The aim is to find, among 10 films with (11-20) faces, a crystal with an ionisation energy of 6.2 eV, to within 0.1 eV. Each candidate is calculated in turn with PBEsol+D3 in SIESTA. All calculations start from structures relaxed with PBEsol.

Earlier calculations give the band gap of each candidate:

```
candidate,crystal structure,film,band gap (eV)
K2SBr2O5(11-20),–,"12 Å, S at the surface",3.045
Zn2CdSe2S(11-20),P3m1,8.1 Å,2.079
B10As2P3N5(11-20),–,"7 Å, As at the surface",0.206
Al4GaP5(11-20),R3m,3.9 Å,2.115
Mg3ZnS4(11-20),R-3m,3.6 Å,3.432
GaIn3N4(11-20),R3m,8.6 Å,0.498
GaAlN2(11-20),P3m1,6.3 Å,2.320
LaGaO3(11-20),R-3c,5.5 Å,2.983
AlGa2As2P(11-20),P3m1,7.9 Å,1.065
GaSb(11-20),wurtzite,6.5 Å,0.514
```

Within films with (11-20) faces, earlier results link a larger band gap to a higher ionisation energy in most cases. I let this steer the search.

The search begins with GaIn3N4(11-20), with an ionisation energy of 5.1 eV. Since the value falls short, I move to a larger band gap and choose LaGaO3(11-20) (2.983 eV). The result is 5.9 eV. The result is below the target. Next is Mg3ZnS4(11-20), whose band gap is larger at 3.432 eV. It gives 6.2 eV. It matches the target of 6.2 eV, and I stop after three runs.